This memo tracks a search over 14 crystals that contain zirconium. Target band gap: 1.149 eV, within 0.040 eV. Runs use r2SCAN in VASP, one crystal at a time. All geometries come from a prior relaxation with r2SCAN+D3(BJ). The search starts from the known mean atomic mass of each crystal, listed here.

```json
[
  {"candidate": "Zr2TeSe3 (P-3m1)", "mean atomic mass (u)": 91.16},
  {"candidate": "Zr2Hf3Te5S5 (P3m1)", "mean atomic mass (u)": 101.08},
  {"candidate": "ZrSn3Se7S (Cm)", "mean atomic mass (u)": 86.02},
  {"candidate": "ZrSe2 (CdI2 type)", "mean atomic mass (u)": 83.06},
  {"candidate": "ZrSn3Se2S6 (C2/m)", "mean atomic mass (u)": 66.47},
  {"candidate": "ZrHfSe2S2 (Cm)", "mean atomic mass (u)": 81.96},
  {"candidate": "ZrTe2 (CdI2 type)", "mean atomic mass (u)": 115.47},
  {"candidate": "Zr2TiSe5S (Cm)", "mean atomic mass (u)": 73.03},
  {"candidate": "ZrHf2TaSe8 (P2/m)", "mean atomic mass (u)": 105.08},
  {"candidate": "ZrHf2Se2S4 (C2/m)", "mean atomic mass (u)": 81.60},
  {"candidate": "ZrHf4Se10 (C2/m)", "mean atomic mass (u)": 106.33},
  {"candidate": "ZrS2 (CdI2 type)", "mean atomic mass (u)": 51.78},
  {"candidate": "ZrHf2Te2Se4 (P3m1)", "mean atomic mass (u)": 113.25},
  {"candidate": "ZrSn2SeS5 (P3m1)", "mean atomic mass (u)": 63.10}
]
```

Earlier results for crystals that contain zirconium show that a higher mean atomic mass mostly goes with a smaller band gap. This guides the choice. First candidate: ZrSn2SeS5. Its band gap is 1.000 eV. The result is below target. We move to a lower mean atomic mass and pick ZrS2 (51.78 u). Result: 1.167 eV. The target was 1.149 eV. This crystal meets it, so the search stops.